The question here: at what pressure does the lattice parameter c of Zn3Al2Pd3 (Pmm2) reach 4.83 Å, within 0.01 Å? We answer it with PBE calculations in VASP. Only the settings 0, 3, 6, 9 and 12 GPa can actually be computed here.

The first run, at 0 GPa, gives 4.91 Å. The current value is too high. From physics, pressure usually shortens the lattice parameters, so the search moves on to 3 GPa. The result is 4.86 Å. A linear estimate from the last two points puts the target near 4.8 GPa, so we run at 6 GPa, the closest setting, and get 4.83 Å. This lands close enough to 4.83 Å, and we stop.

The following table gathers the runs discussed above and keeps the order in which they were run.

| pressure (GPa) | c (Å) |
|---|---|
| 0 | 4.91 |
| 3 | 4.86 |
| 6 | 4.83 |